Screening crystals of space group Ima2 by their bulk modulus

We want a crystal with a bulk modulus of 93 GPa, give or take 8 GPa, from a set of 12 crystals of space group Ima2. Each candidate gets its own MACE-MPA-0 calculation in MACE 0.3.16.

Earlier calculations give the mean nearest-neighbour distance for each candidate:

| candidate | mean nearest-neighbour distance (Å) |
|---|---|
| CoPdB | 2.164 |
| Al2PN | 2.032 |
| GaTlAsP | 2.489 |
| FeCoB | 2.123 |
| TiTaSi | 2.598 |
| GaAlSb2 | 2.684 |
| TiCoMo | 2.479 |
| FeSiPb | 2.608 |
| Ta2NbC3 | 2.148 |
| CoNiB | 2.117 |
| Hf2TeS3 | 2.602 |
| CoPtB | 2.160 |

In earlier results for crystals of space group Ima2, the bulk modulus was mostly lower where the mean nearest-neighbour distance was larger. This helps decide which candidate to try. The search opens with Ta2NbC3, whose bulk modulus is 259 GPa. Since the result is too high, we turn to FeSiPb, which has a larger mean nearest-neighbour distance (2.608 Å). It gives 89 GPa. That matches 93 GPa within the tolerance, so this is our crystal.